# Biaxial strain in the (111) plane as a handle on the mean nearest-neighbour distance of BaTiO3 (cubic perovskite)

The goal is to find the biaxial strain in the (111) plane at which the mean nearest-neighbour distance for BaTiO3 (cubic perovskite) comes to 2.141 Å, within 0.002 Å. I ran PBEsol calculations in SIESTA 5.4.2 at several settings. Only -3, -2, -1 and 0 % are available as settings for the runs, so intermediate values can't be checked directly.

Starting at 0 %, the result is 2.154 Å. The value so far is too high. Since stretching a crystal usually moves its atoms apart, the next setting to try is −2 %, which gave 2.128 Å. From the last two runs, a linear estimate gives about −1.0 %. The next run is at −1 %, the closest setting available, and it gives 2.141 Å. That sits within the tolerance of the target, so no further runs are needed. Total: three runs.